This memo records a search for the pressure at which SiC (P6_3mc) reaches a lattice parameter a of 3.0842 Å, give or take 0.0010 Å. All runs use PBE in VASP. Runs are available only at 0, 2, 4 and 6 GPa.

Starting point: 6 GPa, with a result of 3.0660 Å.
The value so far is too low. Since pressure usually shortens the lattice parameters, I moved to 4 GPa, which gave 3.0747 Å.
A linear estimate from the last two points puts the target near 1.8 GPa. I ran the closest setting, 2 GPa, and got 3.0838 Å.
That meets the target within tolerance. I ended the search after three runs.